Which of 13 crystals that contain aluminium has a Debye temperature of 606 K, within 20 K? The candidates are calculated one by one with PET-OMat-S in UPET. For all candidates, the mean atomic mass is available beforehand. The values are as follows.

| candidate | mean atomic mass (u) |
|---|---|
| TiAlIn4As5P (Cm) | 78.3 |
| Sc4Al3N7 (C2/m) | 25.6 |
| Hf8Al4CN3 (P-3m1) | 99.4 |
| Al3GaB2AsP5 (Cm) | 33.5 |
| Al5Ni2 (R-3m) | 36.0 |
| GaAlP2 (P-4m2) | 39.7 |
| Al4CuIr5 (P4/mmm) | 113.3 |
| LiAl2Rh (Heusler) | 41.0 |
| Al4CuRu (R-3m) | 45.4 |
| AlGa2In2N5 (I-4m2) | 46.6 |
| Al3Ni2Rh (P4/mmm) | 50.2 |
| Al3In2BN6 (P1) | 33.8 |
| AlGaSe3 (Cc) | 66.7 |

Within crystals that contain aluminium, earlier results show a lower Debye temperature mostly accompanying a higher mean atomic mass, which guides the selection.

The first crystal calculated is Al4CuRu, with the result 343 K.

Since the value is too low, a candidate with a lower mean atomic mass follows, namely Sc4Al3N7 with 25.6 u. The calculation gives 912 K.

A straight line through the last two results puts the target at a mean atomic mass of about 36.2 u. Of the remaining candidates, Al5Ni2 comes nearest (36.0 u), and it gives 454 K.

A straight line through the last two results puts the target at a mean atomic mass of about 32.5 u. Of those left, Al3GaB2AsP5 comes nearest (33.5 u), and it gives 548 K.

After four runs, no crystal satisfying the criterion has been found. The results obtained and the rule that directed the search indicate a mean atomic mass in the range from 25.6 u to 33.5 u for the wanted crystal. No candidate that has not yet been tried lies in this range. The nearest value recorded is 548 K, for Al3GaB2AsP5.